Search over share of Se replaced by S for a target formation energy in Al2GaInSe6 (Pm)

This search looks for the share of Se replaced by S at which Al2GaInSe6 (Pm) has a formation energy of -0.6354 eV/atom, within 0.0030 eV/atom. Each run uses PBEsol in VASP. Runs are available only at 0, 16.7, 66.7, 83.3 and 100 %.

Starting at 16.7 %, the calculation gives -0.6425 eV/atom. This lies below the target. A single run cannot show the trend, so the next run is at 66.7 %. The result is -0.7297 eV/atom. The step went the wrong way, so the search turns back. The run at 0 % gives -0.6268 eV/atom. No setting meets the target of -0.6354 eV/atom. The two neighbouring settings 0 % and 16.7 % give results on either side of it. Both miss the tolerance. The best available setting is 16.7 %, which gives -0.6425 eV/atom. Linear interpolation puts the target near 9 %.